Target: an elastic constant C11 of 224.6 GPa, within 10.0 GPa, from a pool of 11 crystals that contain zirconium. Each run covers one candidate, using PET-OMAD-S in UPET.

Earlier calculations give the mean nearest-neighbour distance of each candidate, listed below.

```
candidate              mean nearest-neighbour distance (Å)
ZrHf (R-3m)                                          3.138
ZrHfN2 (P4/mmm)                                      2.261
Zr2Nb2RuN5 (R3m)                                     2.184
ZrPd2Si2 (I4/mmm)                                    2.465
ZrTiC2 (P-6m2)                                       1.986
ZrAlAu (half-Heusler)                                2.708
Y3ZrB8 (P6/mmm)                                      2.113
Zr2Al3Ga3 (I-4m2)                                    2.807
ZrRu (CsCl type)                                     2.797
Zr3PC (R3c)                                          2.345
ZrMo2 (cubic Laves)                                  2.815
```

Earlier results for crystals that contain zirconium show that those with a larger mean nearest-neighbour distance mostly have a lower elastic constant C11. This guides the choice of candidates.

For ZrHfN2, the first candidate, the result is 437.1 GPa.

Above target, so we choose a larger mean nearest-neighbour distance. Zr2Al3Ga3 (2.807 Å) gives 180.0 GPa.

A straight line through the last two results puts the target at a mean nearest-neighbour distance of about 2.712 Å. Of the candidates left, ZrAlAu comes nearest with 2.708 Å, and it gives 196.5 GPa.

A linear estimate based on the last two results gives a mean nearest-neighbour distance of about 2.539 Å. Of the remaining crystals, ZrPd2Si2 is closest at 2.465 Å, and its result is 212.6 GPa.

The linear estimate from the last two results is a mean nearest-neighbour distance of about 2.284 Å. Zr3PC, with 2.345 Å, is nearest among those left and gives 231.4 GPa.

That matches the target of 224.6 GPa, and the search among crystals stops here.